**The strain normal to the plane of CoNiB2 (Amm2) and the biaxial strain in the (001) plane needed to hit the target**

My goal was a strain normal to the plane of 1.683 % for CoNiB2 (Amm2), within 0.300 %, by adjusting the biaxial strain in the (001) plane. I did the calculations in UPET at the PET-MAD-S 1.6 level. Runs are possible only at -3, -1.5, +1.5 and +3 %.

The first calculation was at -3 %. It came out at 2.478 %. The value so far was too high. Since a crystal that is stretched in a plane usually gets thinner across it, I knew which side to go to, and the next run at +1.5 % gave -1.040 %.

The last two runs, joined by a straight line, point to about -2.0 %. I went with -1.5 %, the closest I could do, which gave 1.133 %. I ended without a setting that works. -3 % and -1.5 % are adjacent settings whose results bracket 1.683 %, yet both miss the tolerance. -1.5 % comes closest at 1.133 %, and interpolating linearly puts the target near -2.1 %.